For SiO2 (rutile), we are looking for the pressure that gives a band gap of 5.04 eV within 0.02 eV. Each run is a PBE calculation in the unnamed plane-wave code. Runs are only possible at -2, -1, 0, 0.9, 2.1, 4.5, 9, 15 and 22.5 GPa.

Starting from 0.9 GPa, we get 5.09 eV. Since the value is too high and one run can't show the direction, we checked -2 GPa as well, which gives 4.93 eV. Drawing a straight line through the last two results puts the target near -0.01 GPa. We ran the closest available setting, 0 GPa, and got 5.04 eV. That result falls inside the tolerance, which completes the search.